Search for the pressure that yields a target mean nearest-neighbour distance in TiAl (P4/mmm)

For TiAl (P4/mmm), the pressure yielding a mean nearest-neighbour distance of 2.7698 Å to within 0.0030 Å is sought. PET-OMat-S calculations with UPET are used for this purpose. No settings other than 0, 2, 4, 6 and 8 GPa were available for the calculations.

An initial run at 0 GPa yields 2.8311 Å. The current value was too high. Given that pressure usually brings the atoms closer together, a run at 2 GPa was carried out, and 2.8149 Å was found. A straight line through the last two runs reaches the target at about 7.6 GPa. The nearest available setting, 8 GPa, gives 2.7679 Å. The result falls within the tolerance, and the search was terminated at this point.